Here the share of Ba replaced by Sr is varied until the effective hole mass of BaO (rock salt) comes to 0.926 mₑ, allowing 0.010 mₑ either way. Each run is a PBE calculation in GPAW 26.7.0. Of all the settings one might want, only 0, 25, 50, 75 and 100 % can actually be computed.

I started at 25 %, which gives 0.970 mₑ. The value is above the target. With only one point the direction is unknown, so I tried 50 % next, which gives 0.920 mₑ. This result is close enough to 0.926 mₑ, and the search ends after two runs. For reference, interpolation between the runs puts exactly 0.926 mₑ at about 47.0 %.